Calculations with PBEsol in the unnamed code were run to find the biaxial strain in the (0001) plane that brought the Drude plasma energy of CuPt (R-3m) to 6.685 eV within 0.020 eV. No runs could be made outside the settings 0, +1, +2 and +3 %.

The search started at 0 %, which gave 7.019 eV. The initial setting was at one end of the range, and the result was too high. All remaining candidates lay on one side of it. The next run used +1 % and gave 6.845 eV. A linear estimate from the last two results put the target at about +1.9 %. The run was made at +2 %, the closest setting, and gave 6.672 eV. The target of 6.685 eV was met at +2 %, with 6.672 eV, after three runs.